### Finding the pressure at which Si2GeSn3O12 (P2) reaches a given density

I looked for the pressure at which the density of Si2GeSn3O12 (P2) comes to 4.75 g/cm³, within 0.05 g/cm³, using PBE in VASP 6.6.1. Settings other than 0, 2.5, 5 and 10 GPa cannot be run.

Starting at 0 GPa gives 4.19 g/cm³. The value so far is too low. Since pressure raises the density, the next run was 2.5 GPa, which gave 4.50 g/cm³.

A linear estimate through the last two runs gives about 4.5 GPa. 5 GPa is the nearest setting there, with 4.77 g/cm³. This lies within the tolerance of the target, which ends the search.